**Search for the pressure that gives ZnSnO2 (P4mm) a target minimum direct gap**

The question is at which pressure the minimum direct gap of ZnSnO2 (P4mm) reaches 2.22 eV, within 0.01 eV. Calculations with HSE06@PBE in GPAW answer it. The crystal structures had been relaxed with PBE+D3(BJ) before these calculations. Calculations can be performed at 0, 0.5, 1, 1.5 and 2 GPa and at no other setting.

The first run is made at 0 GPa. It gives 2.43 eV.

Run 1 used the outermost setting. The value was above the target. Settings past this end do not exist. The search therefore continues inward with 1 GPa. This run gives 2.28 eV.

A linear estimate from the last two runs gives about 1.40 GPa. The closest setting available is 1.5 GPa. The run there gives 2.22 eV.

This matches the target of 2.22 eV closely enough. The search ends.

The following table gives every run described so far. The rows follow the order in which the runs were made.

\begin{tabular}{lr}
\hline
pressure (GPa) & minimum direct gap (eV) \\
\hline
0 & 2.43 \\
1 & 2.28 \\
1.5 & 2.22 \\
\hline
\end{tabular}